For a set of 10 crystals of four elements, the task is to find one with a formation energy of -0.696 eV/atom, within 0.100 eV/atom. Candidates are calculated one by one with PBE in GPAW.

The table below lists the mean nearest-neighbour distance of every candidate, taken from earlier calculations.

| candidate | structure | mean nearest-neighbour distance (Å) |
|---|---|---|
| LaLuAl2O6 | P-3m1 | 1.962 |
| NaInCuS3 | Imm2 | 2.432 |
| TiTaAlC | R3m | 2.325 |
| Al2Cu2Se3S | C2 | 2.350 |
| Ga2Cu2Se3S | C2 | 2.369 |
| Al7Ga2As6P3 | Cm | 2.434 |
| TiTaNb2Si4 | Pmm2 | 2.604 |
| Li2GeSeS2 | Cc | 2.311 |
| Ba3V2CdO9 | P-3m1 | 2.093 |
| Sr2TiTaO6 | Fm-3m | 2.169 |

For crystals of four elements, earlier results show that a larger mean nearest-neighbour distance mostly goes with a higher formation energy, and the choice of candidates followed this trend.

Starting with Sr2TiTaO6, the calculated formation energy is -3.030 eV/atom. The value lies below the target. The next candidate, TiTaNb2Si4, has a larger mean nearest-neighbour distance of 2.604 Å and gives -0.371 eV/atom. This is too high, so a crystal with a smaller mean nearest-neighbour distance is next: Al7Ga2As6P3, whose mean nearest-neighbour distance is 2.434 Å. It gives -0.485 eV/atom. The value lies above the target. The next candidate, Ga2Cu2Se3S, has a smaller mean nearest-neighbour distance of 2.369 Å and gives -0.508 eV/atom. Too high, so a crystal with a smaller mean nearest-neighbour distance is tried: Al2Cu2Se3S, at 2.350 Å, which gives -0.672 eV/atom. This crystal is therefore the one the search was looking for.